### Finding the pressure at which ZrSi2O6 (C222) reaches a target mean nearest-neighbour distance

At which pressure does the mean nearest-neighbour distance of ZrSi2O6 (C222) reach 1.6448 Å, within 0.0010 Å? I answer this with r2SCAN calculations in the unnamed plane-wave code. The settings I can compute are limited to 0, 2, 4 and 8 GPa.

I start at 0 GPa and obtain 1.6521 Å. So far the result is too high. Because pressure usually brings the atoms closer together, the next run used 4 GPa. It gives 1.6392 Å.

Drawing a straight line through the last two results puts the target near 2.3 GPa. At 2 GPa, the nearest setting, I obtain 1.6454 Å. The value is close enough to 1.6448 Å, so I end the search after three runs.

For reference, I give the full list of runs in the order in which they were carried out.

```
pressure (GPa)  mean nearest-neighbour distance (Å)
0                                            1.6521
4                                            1.6392
2                                            1.6454
```